The aim here is to find the biaxial strain in the (001) plane that gives TiV3O8 (P2/m) a volume per atom of 9.843 Å³, within 0.005 Å³. I ran the calculations with PBEsol in VASP. Runs can be done at -0.5, 0, +0.5 and +1 % and at no other setting.

The search began at +0.5 %, with a result of 9.883 Å³.

The value so far is too high. Since stretching a crystal usually gives it more volume, I moved to -0.5 %, which gave 9.807 Å³.

The last two runs put the target at about -0.03 % on a straight line. At 0 %, the nearest available setting, I got 9.846 Å³.

Since this lies within the tolerance, no further runs were needed. The search took three runs in total.